To find a crystal among 12 crystals that contain lanthanum whose band gap is 3.199 eV, within 0.200 eV, we run HSEsol calculations in the unnamed code for one candidate at a time. Before these calculations, all structures were relaxed with r2SCAN. Below we list the mean atomic mass of all candidates, which is already known.

```
candidate          structure  mean atomic mass (u)
LaCN                    C2/m                  55.0
LaMnPO                P4/nmm                  60.2
La2ScAlO6             P4/mmm                  44.6
LaScBr4Cl2                Pm                  71.8
LaMnAsO               P4/nmm                  71.2
LaGaO3                  R-3c                  51.3
LaScO3      cubic perovskite                  46.4
LaMnSbO               P4/nmm                  82.9
LaYGa2O6                 R32                  46.3
La2Y2Al2O9              P3m1                  43.6
LaNiBi          half-Heusler                 135.5
LaAlO3      cubic perovskite                  42.8
```

Earlier results for crystals that contain lanthanum show that those with a higher mean atomic mass mostly have a smaller band gap. This guides the choice of the next candidate.

Starting with LaAlO3, we obtain 4.773 eV. Being above the target, this points to a higher mean atomic mass, so we try LaMnAsO at 71.2 u. It yields 1.708 eV. A linear estimate from the last two results suggests a mean atomic mass near 57.4 u. The closest remaining candidate is LaCN, at 55.0 u, which yields 0.885 eV. The result for LaCN moved away from the target, against the rule of thumb, so the mean atomic mass is evidently not all that matters. Being below the target, this points to a lower mean atomic mass, so we try La2Y2Al2O9 at 43.6 u. It yields 3.132 eV. This is the crystal that was sought, so the search ends here.